**Setting the mean nearest-neighbour distance of CuCSN (R3m) through the biaxial strain in the (10-10) plane**

For CuCSN (R3m), the aim is to find the biaxial strain in the (10-10) plane at which the mean nearest-neighbour distance becomes 1.483 Å, within 0.001 Å. This was done with WC, using SIESTA. I should say that runs are possible at -3, -2, -1 and 0 % and at nothing in between.

The first run was at -3 %, with a result of 1.478 Å. The value so far is too low. Since stretching a crystal usually moves its atoms apart, the next setting belongs on the side that corrects this, so I tried -2 %, which gives 1.480 Å.

That step went the right way but not far enough, so the next run was at -1 %, further on. It gave 1.483 Å. This result is close enough to 1.483 Å, so no further runs are needed. The search took three runs in total.

The runs described so far are listed below in the order they were made.

```
strain (%),mean nearest-neighbour distance (Å)
-3,1.478
-2,1.480
-1,1.483
```